This section looks for the share of Si replaced by Ga that gives Si6GeC5 (Cm) a distance to the site's neighbours of 1.9845 Å, within 0.0200 Å. All runs use GFN1-xTB in tblite 0.8.0. Calculations are available only at 0, 5.56, 8.33 and 16.67 %.

Run 1 is at 8.33 % and gives 2.0958 Å. This is above the target. A second point is needed to see the trend. At 0 % the value is 1.9392 Å. Between 0 % and 8.33 % the value passes the target. The next run is placed at 5.56 %. It gives 2.0563 Å. Settings 0 % and 5.56 % are neighbours. One result lies above 1.9845 Å, the other below it. Both are outside the tolerance. The closer result belongs to 0 % and is 1.9392 Å. A linear estimate places the target at about 2.2 %.

The following table repeats the runs from the text. Their order matches the order in which they were made.

| share replaced (%) | mean distance to neighbours (Å) |
|---|---|
| 8.33 | 2.0958 |
| 0 | 1.9392 |
| 5.56 | 2.0563 |